The question is at which biaxial strain in the (100) plane the volume per atom of Si3Ge3SnC (Cm) comes to 20.33 Å³, within 0.02 Å³. It is settled by PET-OMat-S calculations run in UPET. Runs are possible only at 0, +0.5, +1 and +1.5 %.

First run at 0 % gives 20.17 Å³. Current result too low, and stretching a crystal usually gives it more volume, so the search moves to +0.5 %. Result: 20.33 Å³. This is within the tolerance, so the search ends.